Here I determine the strain along [001] under uniaxial stress at which Ti2V2PdSi3 (Pm) reaches a mean nearest-neighbour distance of 2.4464 Å, within 0.0007 Å, by calculation with MACE-MPA-0 in MACE. Runs are only possible at -1, 0, +1 and +2 %.

A first run at +2 % yields 2.4444 Å.

I began with the setting at the end of the range. The value there is too low, so the remaining candidates all lie on one side, and I continue with +1 %, which gives 2.4480 Å.

The results for +1 % and +2 % lie on either side of the target of 2.4464 Å, and there is no setting between them. Neither is within the tolerance. The closer one is +1 %, with 2.4480 Å. By linear interpolation the target corresponds to about +1.4 %.